We look for a crystal among 15 crystals of space group P4/mmm with a band gap of 1.31 eV. A deviation of up to 0.20 eV is accepted. Each candidate is calculated separately with CP2K 2026.2 at the PBE+D3(BJ) level. Structure relaxation was done separately, with PBEsol. Known values of mean atomic mass for the candidates:

```
candidate	mean atomic mass (u)
BaSrBiCl	117.34
KLaSn2O6	51.14
Rb4HCl3	56.15
NaAgF2	42.21
SrZnF4	38.17
Mg6SbPN2	32.66
BaNa2BrN	55.44
LiCdAg2	83.77
Cs2AuSbCl6	79.72
K2ICl	60.14
Sr6SbPN2	70.65
CsBr2Cl	82.04
La2ZnPbO6	64.64
Cs2AuSbI6	134.59
SrAl2Ag	62.36
```

Among crystals of space group P4/mmm, a higher mean atomic mass mostly goes with a smaller band gap. This comes from earlier results. It helps us pick the next candidate.

1. Candidate 1 is La2ZnPbO6. It gives 0.00 eV.
2. The value falls short. NaAgF2 has a lower mean atomic mass, namely 42.21 u. We calculate it and get 0.39 eV.
3. This is too low. So we pick a crystal with a lower mean atomic mass: Mg6SbPN2, at 32.66 u. It gives 1.17 eV.

This crystal matches the target within the tolerance. The search is done.